I want to know at what strain along [001] under uniaxial stress the density of ZrNbCN (P4mm) comes to 7.456 g/cm³, within 0.020 g/cm³, and I determine this from PBE calculations run in the unnamed plane-wave code. The settings open to me are -3, -1.5, 0, +1.5 and +3 %. Nothing in between can be run.

A first calculation at 0 % yields 7.407 g/cm³. Status: the value is too low. From physics, stretching a crystal usually lowers its density. I therefore ran -3 % next, which returned 7.567 g/cm³. The straight line through the last two results meets the target at about -0.9 %. At -1.5 %, the closest setting, the result is 7.486 g/cm³. The search ends without a match. Between the neighbouring settings -1.5 % and 0 % the result crosses 7.456 g/cm³, but neither run is within tolerance. I record -1.5 % as the closest, with 7.486 g/cm³, and estimate by straight-line interpolation that 7.456 g/cm³ would be reached at about -0.9 %.